## Finding the pressure that gives YTaPb2O6 (P4/mmm) a target band gap

At which pressure does the band gap of YTaPb2O6 (P4/mmm) come to 1.48 eV, within 0.01 eV? To answer this, PBE calculations are run in Quantum ESPRESSO at several settings. Only the settings 0, 4, 8 and 12 GPa can be computed.

A first run is made at 0 GPa. It gives 1.73 eV. Because the first run was made at an extreme setting and came out too high, every remaining choice lies on one side of it. The workflow therefore moves to 4 GPa, and this run returns 1.66 eV. From the last two runs, a linear estimate puts the target at about 14.3 GPa. The run is made at 12 GPa, the nearest available setting, and gives 1.48 eV. This result is within the tolerance, so the search ends here.

The runs discussed so far appear below, listed in the order in which they were made.

\begin{tabular}{lr}
\hline
pressure (GPa) & band gap (eV) \\
\hline
0 & 1.73 \\
4 & 1.66 \\
12 & 1.48 \\
\hline
\end{tabular}